### Strain along [100] under uniaxial stress needed for a given uniaxial stress in MnGaNi2 (I4/mmm)

We look for the strain along [100] under uniaxial stress that brings the uniaxial stress of MnGaNi2 (I4/mmm) to −2.4 GPa, within 0.3 GPa, using MACE-MPA-0 calculations in MACE. Runs are possible only at the following settings: -3, -1.5, +1.5 and +3 %.

First run: +3 %, giving 2.1 GPa. The result so far is too high. As more stretching needs more tensile stress, the search moves to +1.5 %, which yields 1.3 GPa. The change was in the right direction but too small, so the next run is further on, at −1.5 %. It gives −1.5 GPa. A straight line through the last two runs reaches the target at about −2.5 %. The nearest available setting is −3 %, which gives −3.0 GPa. Neither −3 % nor −1.5 %, which are neighbours, gives a result within the tolerance of the target, although −2.4 GPa lies between their results. The best is −3 % at −3.0 GPa. Interpolating linearly gives about −2.4 % for the target.

Every run made so far is collected below, earliest first.

```
strain (%)  uniaxial stress (GPa)
3                             2.1
1.5                           1.3
−1.5                         −1.5
−3                           −3.0
```